**Finding the biaxial strain in the (001) plane that gives SrCl2 (fluorite) the required in-plane stress**

The question is at which biaxial strain in the (001) plane the in-plane stress of SrCl2 (fluorite) reaches -0.9 GPa, within 0.2 GPa. We answer it with PBEsol calculations in Quantum ESPRESSO 7.5. For this question, the choice is limited to -2, -1, +1 and +2 %, since those are the only settings at which runs are possible.

We start at -2 %. This gives -1.7 GPa. The current value is too low, and more stretching needs more tensile stress. This points to -1 % as the next setting. The run gives -0.8 GPa. This falls inside the tolerance, so no further runs are needed. In total the search took two runs. Exactly -0.9 GPa corresponds, by interpolation between the runs, to about -1.11 %.